# Screening films with (11-20) faces for a target surface energy

Among 9 films with (11-20) faces, we seek one whose surface energy equals 0.727 J/m² within 0.010 J/m², evaluating the candidates one after another with PBE+D3(BJ) in SIESTA.

The mean nearest-neighbour distance of each candidate is known from earlier calculations and is listed in the following table.

```
candidate        crystal structure    film  mean nearest-neighbour distance (Å)
AlInBiSb(11-20)                R3m   6.9 Å                                2.755
SrCaF4(11-20)                 R-3m   4.0 Å                                2.296
GaInSb2(11-20)                P3m1   4.5 Å                                2.700
CdSe(11-20)               wurtzite   4.3 Å                                2.621
CdHgS2(11-20)                 P3m1   6.3 Å                                2.523
HgCdTe2(11-20)                 R3m   9.2 Å                                2.800
MgCdSeS(11-20)                P3m1  16.7 Å                                2.493
Ag2BrCl(11-20)                R-3m   3.9 Å                                2.628
Al2PN(11-20)                   R3m   3.5 Å                                1.947
```

Since earlier results for films with (11-20) faces show a larger mean nearest-neighbour distance mostly accompanying a lower surface energy, the search among them relied on this tendency.

Starting with Al2PN(11-20), the calculated surface energy is 0.821 J/m². The result is above the target, so SrCaF4(11-20), with a larger mean nearest-neighbour distance of 2.296 Å, is calculated next and gives 0.741 J/m². The value exceeds the target, so the next candidate has a larger mean nearest-neighbour distance. This is CdHgS2(11-20), with 2.523 Å, and it gives 0.483 J/m². With the result too low, the search moves to MgCdSeS(11-20), whose mean nearest-neighbour distance of 2.493 Å is smaller, and obtains 0.600 J/m². After four runs, no untried candidate remains with a mean nearest-neighbour distance between 2.296 Å and 2.493 Å, which is the interval where the results and the guiding rule place the wanted crystal. Of the crystals computed, SrCaF4(11-20) came closest, with 0.741 J/m².